We want to find the biaxial strain in the (001) plane at which the volume per atom of K2MgH4 (I4/mmm) comes to 14.622 Å³, to within 0.010 Å³, and use PBEsol calculations in CP2K for this purpose. We cannot choose the setting freely, because runs are possible only at -0.5, 0, +0.5 and +1 %.

We start at 0 % and obtain 14.459 Å³. As stretching a crystal usually gives it more volume, and the present value is too low, the search moves towards +1 %. With this setting we obtain 14.624 Å³. This is within the tolerance of the target, so the search ends here. Between the runs, an interpolation places the exact value of 14.622 Å³ at about +0.988 %.